Dependence of the density of Ru5Si2Ge (P2/m) on biaxial strain in the (100) plane

The aim is to find the biaxial strain in the (100) plane at which Ru5Si2Ge (P2/m) has a density of 9.823 g/cm³ within 0.010 g/cm³, using MACE-MPA-0 calculations in MACE 0.3.16. Runs are available only at -3, -2, -1 and 0 %.

At 0 %, the starting point, the result is 9.790 g/cm³.

The current value is too low, and stretching a crystal usually lowers its density. This points to -1 % as the next setting. It gives 9.861 g/cm³. Neither -1 % nor 0 % gives a result within the tolerance, although the target of 9.823 g/cm³ falls between them. These are neighbouring settings, so no other choice remains. The closest result is 9.790 g/cm³, for 0 %, and a straight line between the two points reaches the target at about -0.5 %.